### Tuning the density of CaTiO3 (I4/mcm) through the share of O replaced by S

Using r2SCAN in the unnamed plane-wave code, we search for the share of O replaced by S that gives CaTiO3 (I4/mcm) a density of 3.158 g/cm³, within 0.040 g/cm³. The choice is limited to 0, 16.7, 50, 83.3 and 100 %, because runs were possible only at these settings.

A first run at 100 % results in 3.026 g/cm³. With the first run at the limit of the range and its value too low, only the settings on the far side were left to try. 50 % came next and gave 3.317 g/cm³. A linear estimate from the last two runs puts the target at about 77 %, so the next run is at 83.3 %, the nearest setting available. It gives 3.137 g/cm³. The result lies close enough to 3.158 g/cm³ to count as a match, and the search stopped here.